For Zr4Co7Ge6 (Im-3m), the aim is to find the biaxial strain in the (111) plane at which the density comes to 8.17 g/cm³, within 0.02 g/cm³, using SevenNet-0 calculations in SevenNet. Only the settings 0, +1.2, +2.4 and +3.6 % were available for the runs.

Starting at +1.2 %, the calculation gives 8.07 g/cm³. It is known that stretching a crystal usually lowers its density. With the present value too low, the next run therefore uses 0 %, which yields 8.18 g/cm³.

With this value inside the tolerance, the search is complete after two runs. An interpolation between the runs puts exactly 8.17 g/cm³ at about +0.11 %.